Aim: find which of 10 crystals that contain chromium has an elastic constant C44 of 77 GPa, within 3 GPa. The elastic constant C44 is calculated with SevenNet-l3i5 in SevenNet, one candidate at a time.

For each candidate, earlier calculations provide the volume per atom. These values are listed below.

| candidate | structure | volume per atom (Å³) |
|---|---|---|
| Cr6As5P | R32 | 15.7 |
| Ti4Cr2AlSn | R-3m | 15.8 |
| Hf4CrN5 | I4/m | 11.4 |
| Zr4CrN5 | I4/m | 11.7 |
| ZnCr4SnC2 | P-6m2 | 12.0 |
| Cr3NiAs4 | P-3m1 | 15.8 |
| HfCrF6 | Fm-3m | 17.6 |
| NbCrWN3 | R32 | 10.0 |
| CsLiCrO4 | F-43m | 20.4 |
| Ti4CrN5 | I4/m | 9.5 |

Earlier results for crystals that contain chromium show a trend. Those with a larger volume per atom mostly have a lower elastic constant C44. This guides the choice of candidates.

Run 1 is for HfCrF6. It gives 8 GPa.

The last result is too low, so the search moves to a smaller volume per atom. Ti4CrN5 (9.5 Å³) gives 91 GPa.

A straight line through the last two results puts the target at a volume per atom of about 10.9 Å³. Of the candidates left, Hf4CrN5 comes nearest with 11.4 Å³, and it gives 75 GPa.

The result is within the tolerance. This crystal is the answer. The search took three runs.